To find a crystal with an elastic constant C12 of 249 GPa within 9 GPa among 12 crystals of space group P-6m2 that contain nitrogen, candidates are calculated one after another with MACE-MPA-0 in MACE 0.3.16. The table below lists the formation energy of every candidate, taken from earlier calculations.

| candidate | formation energy (eV/atom) |
|---|---|
| WMo7N8 | −0.39 |
| TiMo2N3 | −0.76 |
| TaNb4C2N3 | −0.69 |
| V2SiS2N2 | −0.77 |
| ScNbBr2N2 | −0.82 |
| Zr2HfTaN4 | −1.58 |
| TaNb3N4 | −1.10 |
| TaV2N3 | −0.96 |
| Ti4AlInN2 | −1.15 |
| TiNb4C2N3 | −0.72 |
| W2MoN3 | −0.32 |
| ZrHf7N8 | −1.77 |

For crystals of space group P-6m2 that contain nitrogen, earlier results link a higher formation energy with a higher elastic constant C12 in most cases, which indicates where to look next.

1. For WMo7N8, the first candidate, the result is 293 GPa.
2. A value that is too high calls for a lower formation energy, so TaNb4C2N3, whose formation energy is −0.69 eV/atom, is calculated next, giving 254 GPa.

This is the crystal sought, and the search ends.